## Among crystals that contain zirconium, a crystal with the wanted formation energy

Among 8 crystals that contain zirconium, we look for one whose formation energy comes to −0.69 eV/atom, with a tolerance of 0.09 eV/atom. We compute the formation energy candidate by candidate, using PBEsol in VASP.

The table below lists the mean nearest-neighbour distance for each candidate, taken from earlier calculations.

| candidate | structure | mean nearest-neighbour distance (Å) |
|---|---|---|
| Zr4NbN5 | I4/mmm | 2.239 |
| ZrCoSi2 | Pmn2_1 | 2.417 |
| ZrWSiC | R3m | 2.287 |
| ZrSi2GeO8 | P2/m | 1.832 |
| ZrSnPb2O6 | Pm | 2.101 |
| ZrHfSiC | P4/mmm | 2.498 |
| ZrZn4As2P2 | P4/mmm | 2.456 |
| Sr3ZrNb2O9 | P-3m1 | 2.182 |

Earlier results for crystals that contain zirconium show that those with a larger mean nearest-neighbour distance mostly have a higher formation energy. I use this to guide the choice.

We start with ZrSnPb2O6, whose formation energy comes out at −2.03 eV/atom. Since the last value is too low, the next candidate is ZrCoSi2, with a larger mean nearest-neighbour distance of 2.417 Å. We obtain −0.75 eV/atom. The search stops here, after two runs, because this crystal meets the target closely enough.